**Crystals that contain tin: looking for a suitable net spin moment per atom**

To find a crystal with a net spin moment per atom of 0.457 μB (within 0.020 μB) among 9 crystals that contain tin, I ran HISS calculations in the unnamed plane-wave code, one candidate after another. The table below gives the mean nearest-neighbour distance for each candidate, taken from earlier calculations.

| candidate | structure | mean nearest-neighbour distance (Å) |
|---|---|---|
| VSnO4 | Cmmm | 1.93 |
| CoNiPd4Sn2 | Pmmm | 2.73 |
| HfVSn2O8 | Immm | 1.98 |
| VSnO2 | R-3m | 2.10 |
| V6AlSn | Pm-3 | 2.29 |
| CoRu5Sn6 | C2/m | 2.66 |
| VSnO4 | Pmn2_1 | 1.91 |
| MnRu5Sn6 | C2/m | 2.68 |
| FeRu5Sn6 | C2/m | 2.66 |

For crystals that contain tin, previous results suggest that where the mean nearest-neighbour distance is larger, the net spin moment per atom is mostly larger too. I let that guide the search.

First up was VSnO4 (Cmmm), at 0.167 μB. That is too low, so the next candidate had a larger mean nearest-neighbour distance: V6AlSn, at 2.29 Å. It gave 0.357 μB. Being below the target, this pointed towards a larger mean nearest-neighbour distance, so I took CoRu5Sn6 next, with a mean nearest-neighbour distance of 2.66 Å, and got 0.449 μB. This crystal fits the target, so no further candidates needed checking.